I looked for the share of Si replaced by Ge at which SiO2 (P4_12_12) has a band gap of 4.533 eV, within 0.100 eV. The runs used PBEsol in VASP. The structures were relaxed with PBE before these calculations. We can only run it at 0, 25, 50, 75 and 100 %.

First I tried 0 %. The result was 5.476 eV. The first run used a setting at one end of the range, and its value was too high. So only settings on one side are left. Next I tried 25 %. It gives 4.597 eV. This lies within the tolerance of the target. The search took two runs.